# Locating a target formation energy among crystals of three elements

One candidate at a time, the formation energy of 9 crystals of three elements is calculated with r2SCAN+rVV10+SOC in the unnamed plane-wave code until one lies within 0.05 eV/atom of -0.29 eV/atom. For every candidate, the known mean atomic mass is given in the following table.

```
candidate            mean atomic mass (u)
Zr5CuSn3 (P6_3/mcm)                 97.31
In2GeTe4 (R3m)                     116.10
V6BC3 (Amm2)                        35.25
TaWN2 (P3m1)                        98.20
ZnSnS2 (P-6m2)                      62.05
HfTi2Te3 (P-62c)                   109.50
GeSb2Te4 (R3m)                     118.08
Ti3C2N (I4/mmm)                     30.27
CaZrF6 (Fm-3m)                      30.66
```

For crystals of three elements, earlier results point to a link: a higher mean atomic mass usually comes with a higher formation energy. The search uses this as a guide. The search opens with TaWN2, which gives -0.49 eV/atom. The value lies below the target, so the search turns to a higher mean atomic mass and takes HfTi2Te3, at 109.50 u. This gives -0.75 eV/atom. Against the rule of thumb, HfTi2Te3 takes the result further from the target. The mean atomic mass alone does not decide, and the search goes on. Since the result is below the target, the next candidate has a higher mean atomic mass. The choice is GeSb2Te4 (118.08 u), which gives -0.09 eV/atom. Drawing a straight line through the two latest results gives a mean atomic mass of about 115.48 u. Among the remaining crystals, In2GeTe4 (116.10 u) is nearest, with a result of -0.28 eV/atom. Thus the crystal being looked for is found after four runs.